The target is an elastic constant C33 of 105 GPa, with a tolerance of 7 GPa. The candidates are 11 crystals that contain aluminium. The elastic constant C33 comes from r2SCAN calculations in the unnamed plane-wave code, one crystal at a time.

The table lists the volume per atom of each candidate, taken from earlier calculations.

```
candidate   structure  volume per atom (Å³)
TiAl3          I4/mmm                  15.5
Al2GaSbAs2       P3m1                  25.0
HfAl2          P6/mmm                  17.4
NbAl5Pt2       I4/mmm                  15.3
NbAl           P4/mmm                  16.7
TiAl           P4/mmm                  16.1
Nb3Al2W3          R32                  16.3
Zr3HfAl2C2       P3m1                  17.2
AlFeAu2O4        R-3m                  11.7
Al3Cd           P-6m2                  17.6
Al2PN             R3m                  15.0
```

Earlier results for crystals that contain aluminium show that a larger volume per atom mostly goes with a lower elastic constant C33. This guides the choice of candidates. The first candidate is TiAl. Its elastic constant C33 comes out at 185 GPa. Above the target. The search turns to Al3Cd, whose volume per atom is 17.6 Å³, a larger value. Its result is 108 GPa. This crystal is the match. The search took two runs.